Search among crystals of space group R-3c for a specified formation energy

Question: which of 11 crystals of space group R-3c has a formation energy of -1.3694 eV/atom, within 0.1000 eV/atom? The formation energy is calculated for one candidate at a time with WC in SIESTA. Listed below is the mean atomic mass of each candidate, known in advance.

| candidate | mean atomic mass (u) |
|---|---|
| ScGaO3 | 32.54 |
| ScInO3 | 41.55 |
| Cu2F3 | 36.82 |
| ScBiO3 | 60.39 |
| Ga2O3 | 37.49 |
| Rh2O3 | 50.76 |
| CuAg2Sn3 | 105.90 |
| SrTiO3 | 36.70 |
| ScAlO3 | 23.99 |
| Ga2Se3 | 75.27 |
| Li2Br3 | 50.72 |

Earlier results for crystals of space group R-3c show that those with a higher mean atomic mass mostly have a higher formation energy. This guides the choice of candidates. Ga2O3 was calculated first and gives -1.9374 eV/atom. Since the result falls short, Li2Br3 is chosen for its higher mean atomic mass of 50.72 u. Result: -1.3078 eV/atom. That matches the target of -1.3694 eV/atom, and the search ends after two runs.